We want to find the shear strain between [100] and [010] at which HfTiO4 (P2_12_12) has a static permittivity of 55.74, to within 0.40, using PBEsol calculations in VASP. Calculations are available only at the following settings: 0, +1.5, +3 and +4.5 %.

Starting at 0 %, the result is 54.67.

The opening run was placed at the edge of the range of settings. Its result fell short of the target, which leaves only the settings on one side to explore. Moving to +1.5 % gives 55.71. The result lies within the tolerance of the target value, so no further runs are needed.